Sought: a crystal among 10 crystals that contain oxygen whose density is 5.091 g/cm³, within 0.100 g/cm³. The density is obtained with HSE06 in the unnamed plane-wave code, for one candidate at a time. Below, the mean atomic mass, already known for every candidate, is listed.

| candidate | mean atomic mass (u) |
|---|---|
| HfO2 (Pnma) | 70 |
| La2TiInO6 (R-3) | 54 |
| Ga2O3 (R-3c) | 37 |
| CdSnO3 (R3c) | 56 |
| Ba2Sc3GaO8 (P3) | 43 |
| Ti3PO2 (P-3m1) | 34 |
| Mn2AlAgO4 (I-42m) | 39 |
| SrCaGe2O6 (P4/mmm) | 37 |
| GaInO3 (P6_3/mmc) | 47 |
| CaSnO3 (R-3) | 41 |

The choice was guided by earlier results for crystals that contain oxygen, in which the density is mostly higher where the mean atomic mass is higher. First, Mn2AlAgO4 is calculated, giving a density of 4.921 g/cm³. Since the value is too low, a candidate with a higher mean atomic mass is chosen. CaSnO3 (41 u) gives 5.145 g/cm³. The target of 5.091 g/cm³ is matched within the tolerance by this crystal, and the search was closed after two runs.